Among 13 crystals that contain aluminium, I searched for one with a maximum zone-centre phonon frequency without LO shift of 349 cm⁻¹, to within 8 cm⁻¹, calculating candidates one by one with optPBE-vdW in VASP.

The mean nearest-neighbour distance of each candidate is known from earlier calculations:

| candidate | structure | mean nearest-neighbour distance (Å) |
|---|---|---|
| AlAuTe2 | I-42d | 2.70 |
| Zn2AlAuTe4 | I-42m | 2.69 |
| Al3Ru2 | P-3m1 | 2.51 |
| ZnAlSbSe | R3m | 2.55 |
| NbAlO4 | P2_12_12 | 1.93 |
| Zn2AlAgTe4 | I-42m | 2.69 |
| AlWS4 | Cmmm | 2.37 |
| AlS | P6_3/mmc | 2.33 |
| Al3Ni2 | P-3m1 | 2.45 |
| NaAlTe2 | I-42d | 2.77 |
| ZnAlPSe | R3m | 2.40 |
| Al3Pd2 | P-3m1 | 2.55 |
| NaZn2AlTe4 | I-42m | 2.71 |

I rely on a trend seen in earlier results for crystals that contain aluminium: those with a larger mean nearest-neighbour distance mostly have a lower maximum zone-centre phonon frequency without LO shift.

I start with ZnAlPSe, which gives 418 cm⁻¹. Too high, so I move to a larger mean nearest-neighbour distance and pick ZnAlSbSe (2.55 Å). The result is 332 cm⁻¹. Going by a straight line through the last two results, the target lies near a mean nearest-neighbour distance of 2.52 Å. The closest remaining candidate is Al3Ru2, at 2.51 Å, which gives 354 cm⁻¹. This crystal meets the target within the tolerance, and I stopped after three runs.